We looked for the biaxial strain in the (001) plane that brings the volume per atom of ZrSi2O6 (C222) to 17.60 Å³, with a tolerance of 0.02 Å³, using SevenNet-0+D3(BJ) in SevenNet. The runs were limited to 0, +1.2, +2.4 and +3.6 %, so no other settings were available to us.

The run at 0 % comes out at 17.45 Å³. So far the value is too low. We know that stretching a crystal usually gives it more volume, so the next step was +1.2 %, which gave 17.59 Å³. This meets the target: at +1.2 %, the value is 17.59 Å³, which is close enough to 17.60 Å³. We needed two runs in total.